Looking through crystals that contain aluminium for the right Young's modulus

Which of these 12 crystals that contain aluminium has a Young's modulus of 331.8 GPa, within 8.0 GPa? I calculated the Young's modulus one candidate at a time with r2SCAN in the unnamed code. For each candidate, the volume per atom from earlier calculations is as follows.

```json
[
  {"candidate": "MgHfAl2O6 (R3)", "volume per atom (Å³)": 9.70},
  {"candidate": "Al3As2P (P3m1)", "volume per atom (Å³)": 22.08},
  {"candidate": "Al4GaIr5 (P4/mmm)", "volume per atom (Å³)": 13.50},
  {"candidate": "Al2CuRh (Heusler)", "volume per atom (Å³)": 13.15},
  {"candidate": "AlCuPt (P3m1)", "volume per atom (Å³)": 13.98},
  {"candidate": "AlRu2W (Heusler)", "volume per atom (Å³)": 14.12},
  {"candidate": "AlIn3N4 (R-3m)", "volume per atom (Å³)": 11.52},
  {"candidate": "Sc2AlN3 (P4/mmm)", "volume per atom (Å³)": 10.49},
  {"candidate": "ZnAlSbSe (R3m)", "volume per atom (Å³)": 26.24},
  {"candidate": "Lu3AlO6 (R-3)", "volume per atom (Å³)": 12.35},
  {"candidate": "TiTaAlW (F-43m)", "volume per atom (Å³)": 16.23},
  {"candidate": "Sc3AlN4 (Pm)", "volume per atom (Å³)": 12.58}
]
```

Guide for the choice: in earlier results for crystals that contain aluminium, those with a larger volume per atom mostly have a lower Young's modulus. The first run is for Sc2AlN3: 415.6 GPa. That's too high, so next is a crystal with a larger volume per atom: AlRu2W, at 14.12 Å³. It gives 156.1 GPa. A straight line through the last two results puts the target at a volume per atom of about 11.66 Å³. Among the remaining candidates, AlIn3N4 comes nearest, at 11.52 Å³. It gives 289.9 GPa. Nothing found after three runs. The goal was 331.8 GPa, and the results point to a volume per atom somewhere between 10.49 Å³ and 11.52 Å³. No candidate left to try sits in that range. The nearest value came from AlIn3N4, with 289.9 GPa.